**Biaxial strain in the (001) plane as a means to set the strain normal to the plane of V3B2 (P4/mbm)**

At which biaxial strain in the (001) plane does the strain normal to the plane of V3B2 (P4/mbm) come to -1.028 %, within 0.100 %? This is answered with PBEsol in GPAW 26.7.0. The available runs are limited to -1.6, -0.8, +0.8 and +1.6 %.

At -0.8 %, the first run gives 0.505 %. The result so far is too high. Since a crystal that is stretched in a plane usually gets thinner across it, the next setting is +0.8 %. It gives -0.527 %. A linear estimate from the last two runs puts the target near +1.58 %. The closest available setting is +1.6 %, which gives -1.064 %. This lies close enough to the target of -1.028 %. The search stops after three runs.